This section follows a search through 11 films with (110) faces for an electron affinity of 4.2 eV, with a tolerance of 0.1 eV, where each candidate was calculated in turn with LDA in PySCF 2.15.1. The crystal structures used here had been relaxed beforehand with PBEsol.

The following table gathers the band gap of the candidates, taken from earlier calculations.

| candidate | crystal structure | film | band gap (eV) |
|---|---|---|---|
| CsCl(110) | CsCl type | 5.8 Å | 4.282 |
| SnSe(110) | rock salt | 8.4 Å | 0.616 |
| CsI(110) | rock salt | 13.5 Å | 3.287 |
| AgGaS2(110) | I-42d | 4.0 Å | 2.415 |
| CdSe(110) | zinc blende | 10.8 Å | 1.141 |
| GaP(110) | zinc blende | 7.7 Å | 1.092 |
| Hg2SeS(110) | – | 9 Å, S at the surface | 0.565 |
| Hg2TeSe(110) | – | 9 Å, Te at the surface | 0.486 |
| PbTe(110) | rock salt | 11.4 Å | 0.184 |
| InAs(110) | zinc blende | 10.7 Å | 0.572 |
| Cd2SeS(110) | – | 8 Å, S at the surface | 0.270 |

Since earlier results for films with (110) faces mostly pair a larger band gap with a smaller electron affinity, candidates were chosen with this in mind.

The search begins with InAs(110), which gives an electron affinity of 4.4 eV. The value is too high, which points to a crystal with a larger band gap, and SnSe(110), whose band gap is 0.616 eV, yields 4.2 eV. This crystal meets the target within the tolerance and ends the search.